**Exercise: the shear strain between [110] and [001] that gives AlAs (zinc blende) a chosen band gap**

Find the shear strain between [110] and [001] at which AlAs (zinc blende) has a band gap of 0.992 eV, within 0.030 eV. The runs use PBEsol in VASP. Runs are possible only at 0, +2.25, +4.5 and +6.75 %.

We begin at 0 % and obtain 1.337 eV. An end setting was used first and its value is too high. Only one side is left to search, and +4.5 % comes next, with 1.089 eV.

A straight line through the last two runs reaches the target at about +6.3 %. The nearest available setting is +6.75 %, which gives 0.930 eV. The search ends without a match: +4.5 % and +6.75 % are neighbouring settings whose results bracket 0.992 eV, yet both miss the tolerance. Closest is +6.75 % (0.930 eV). Linear interpolation places 0.992 eV at about +5.9 %.